**Search for a given volume per atom among crystals that contain indium**

The target is a volume per atom of 26.6 Å³, within 0.4 Å³, among 9 crystals that contain indium. Each candidate is calculated in turn with r2SCAN, using GPAW 26.7.0.

For every candidate the mean atomic mass is already available:

\begin{tabular}{lrr}
\hline
candidate & structure & mean atomic mass (u) \\
\hline
In2CdSnO6 & P-6m2 & 56 \\
InAgSe2 & P3m1 & 95 \\
InSn & CsCl type & 117 \\
GaIn3Sb2As2 & Cm & 101 \\
Ga2In4Sb3As3 & C2 & 99 \\
InAu2Bi3 & P4/mmm & 189 \\
Sc2InPd & F-43m & 78 \\
In2AsP & P4/mmm & 84 \\
GaIn2Sb2As & Imm2 & 103 \\
\hline
\end{tabular}

In earlier results for crystals that contain indium, crystals whose mean atomic mass is higher mostly had a larger volume per atom. The search follows this rule within the family.

1. Starting with Sc2InPd gives 19.3 Å³.
2. With the result too low, InSn is chosen for its higher mean atomic mass of 117 u. It returns 26.5 Å³.

The search ends here, since this crystal meets the target of 26.6 Å³.